### The transverse speed of sound of crystals of three elements: a search for a set value

The task is to find a crystal with a transverse speed of sound of 2.022 km/s, within 0.100 km/s. There are 14 crystals of three elements to choose from. We calculate them one by one with MACE-MPA-0 in MACE. Earlier calculations give the mean nearest-neighbour distance of each candidate. The table below lists them.

```
candidate            mean nearest-neighbour distance (Å)
ReMo2O9 (P-3m1)                                     1.90
SrCd2Sb2 (P-3m1)                                    3.01
AlBiSe3 (R3c)                                       2.65
Sc2AlCo (P4/mmm)                                    2.77
Zr2VN3 (I4/mmm)                                     2.18
ZrTiO4 (R-3m)                                       2.12
KMn2As2 (I4/mmm)                                    2.61
Al3GaO6 (R3)                                        1.88
In2Cu2O5 (P6_3/mmc)                                 2.03
CeAsO (P4/nmm)                                      2.36
ZrHfN2 (Fdd2)                                       2.26
Al4PN3 (P-43m)                                      1.99
ZnBe3O4 (I-42m)                                     1.71
Co4GeSn (P-6m2)                                     2.41
```

The mean nearest-neighbour distance helps us here. In earlier results for crystals of three elements, crystals with a larger mean nearest-neighbour distance mostly had a lower transverse speed of sound.

Our first choice is AlBiSe3. The calculated transverse speed of sound is 1.461 km/s. Too low. We need a smaller mean nearest-neighbour distance, so we take Co4GeSn (2.41 Å). It gives 2.078 km/s. It is within the tolerance, so the search ends with this crystal.